## Selecting a crystal by longitudinal speed of sound from a set of crystals of three elements

Using MACE-MPA-0 calculations in MACE, one crystal at a time, we look among 9 crystals of three elements for a longitudinal speed of sound of 3.320 km/s, within 0.090 km/s.

Earlier calculations give the mean nearest-neighbour distance of each candidate, as listed in the table below.

```
candidate     structure  mean nearest-neighbour distance (Å)
Al4SbAs3          P-43m                               2.5075
Si2PbN4           I-42d                               1.8155
CsAsO2         P6_3/mmc                               2.4560
LuPtBi     half-Heusler                               2.8758
Al2Co9Ge         P4/mmm                               2.5123
In3Pd8Sb          P-6m2                               2.7182
Mn2ZnAl          P4/mmm                               2.6145
Ta3AlRu2         P4/mmm                               2.7603
ZrHf3C4           Pm-3m                               2.3351
```

For crystals of three elements, earlier results indicate that mean nearest-neighbour distance and longitudinal speed of sound mostly run against each other. A larger mean nearest-neighbour distance tends to mean a smaller value of longitudinal speed of sound, and we let this steer the search. For Mn2ZnAl, our first candidate, the result is 6.053 km/s. This is too high, so we turn to a crystal with a larger mean nearest-neighbour distance: LuPtBi, whose mean nearest-neighbour distance is 2.8758 Å. It gives 3.350 km/s. We have therefore found the crystal we were looking for, after two runs in total.